Crystals that contain lithium with a specified longitudinal speed of sound

Target: longitudinal speed of sound = 3.36 km/s ± 0.10 km/s. Candidates: 13 crystals that contain lithium. Method: WC in SIESTA, one candidate per run.

The mean atomic mass of each candidate is already known and is listed below.

| candidate | structure | mean atomic mass (u) |
|---|---|---|
| Li2Pt | P6/mmm | 69.7 |
| Li2HfF6 | P-31m | 34.0 |
| Li8SeS3 | Pm-3m | 19.2 |
| LiAg2Br3 | Cmmm | 77.1 |
| BaLi2Se2 | I4/mmm | 61.8 |
| LiPSe2 | P4/mmm | 49.0 |
| CaLiSb | P4/nmm | 56.3 |
| Li4AsH | I4_1/a | 17.3 |
| LiNbO3 | R3c | 29.6 |
| BaLi2O2 | I4_1/amd | 36.6 |
| Li2LuYF8 | I-4 | 35.8 |
| Li2HgSiSe4 | I-42m | 69.8 |
| Li2PbO2 | C2/c | 50.6 |

Among crystals that contain lithium, a higher mean atomic mass has in earlier results mostly gone with a lower longitudinal speed of sound. The choice of candidates follows this rule.

BaLi2O2 is calculated first. Its longitudinal speed of sound is 5.23 km/s. Too high. Next: Li2HgSiSe4, with a higher mean atomic mass (69.8 u). Result: 3.31 km/s. The tolerance is met, and this crystal is the one looked for. The search took two runs.